Calculations with rev-vdW-DF2 in Quantum ESPRESSO are used to search 13 crystals that contain arsenic for a volume per atom of 24.64 Å³, within 0.70 Å³. One candidate is calculated at a time. Known values of the mean atomic mass for the candidates are as follows.

| candidate | structure | mean atomic mass (u) |
|---|---|---|
| TiAsI | P3m1 | 83.2 |
| GaB5As2N4 | P3m1 | 27.5 |
| AlBAsN | Amm2 | 31.7 |
| BeSiAs2 | P-6m2 | 46.7 |
| GeSn3AsS2Cl | Pm | 75.4 |
| Ga3B3AsN5 | P3m1 | 32.2 |
| NaSn2As2 | R-3m | 82.1 |
| CdPbAsCl | P3m1 | 107.5 |
| As4PI | P4mm | 76.3 |
| SrPbAsI | R3m | 124.2 |
| B6AsN5 | P-6m2 | 17.5 |
| AlB5As6 | Amm2 | 44.2 |
| BAsN2 | R3m | 28.4 |

The selection relies on a trend seen in earlier results for crystals that contain arsenic: those with a higher mean atomic mass mostly have a larger volume per atom. A first calculation, for AlBAsN, gives 16.50 Å³. With the result too low, a candidate with a higher mean atomic mass is selected, namely GeSn3AsS2Cl at 75.4 u. It yields 25.07 Å³. This crystal matches the target of 24.64 Å³ within the tolerance. The search ends after two runs.